**Adjusting the pressure to obtain a chosen volume per atom for InCoNi (P6_3/mmc)**

Using VASP 6.6.1 with PBE, runs at several settings were made to find the pressure at which the volume per atom of InCoNi (P6_3/mmc) is 13.7 Å³, within 0.1 Å³. Only the settings 0, 4, 8, 12 and 16 GPa were available for the runs.

The first run, at 0 GPa, gives 14.1 Å³. Physics gives a clear hint here: pressure lowers the volume per atom. With the value too high, the next setting to try was 8 GPa, and it produced 13.4 Å³. A linear estimate from the last two runs puts the target near 4.6 GPa, so I chose the nearest available setting, 4 GPa, where the result is 13.7 Å³. This meets the target of 13.7 Å³ within the tolerance, which brought the search to an end.